Goal: find the pressure at which the lattice parameter a of CaSe (rock salt) equals 5.8764 Å to within 0.0100 Å. Method: MACE-MPA-0 calculations in MACE. Only the following settings can be used in a run: 0, 1.5, 3 and 6 GPa.

The first run, at 0 GPa, gives 5.9743 Å. The next run uses 1.5 GPa and gives 5.9185 Å. This choice follows from two facts: the value so far is too high, and pressure usually shortens the lattice parameters. The linear estimate from the last two runs is about 2.6 GPa. At 3 GPa, the nearest available setting, the result is 5.8694 Å. No further runs are needed, because this value is within the tolerance. In total, the search took three runs.